## Setting the density of ZrSO (P2_13) by adjusting the share of S replaced by Te

Aim: find the share of S replaced by Te at which ZrSO (P2_13) has a density of 6.50 g/cm³, within 0.10 g/cm³, using PBE in the unnamed code. Runs are possible only at 0, 25, 50, 75 and 100 %.

First run at 25 %: 5.45 g/cm³.

Too low. One run gives no direction, so the second is at 0 %, giving 4.88 g/cm³.

The linear estimate from the last two runs is about 71 %, so the next run is at 75 %, the nearest setting: 6.45 g/cm³.

This is within tolerance of the target, so the search ends.

For reference, here are all runs described above, in the order they were made:

| share replaced (%) | density (g/cm³) |
|---|---|
| 25 | 5.45 |
| 0 | 4.88 |
| 75 | 6.45 |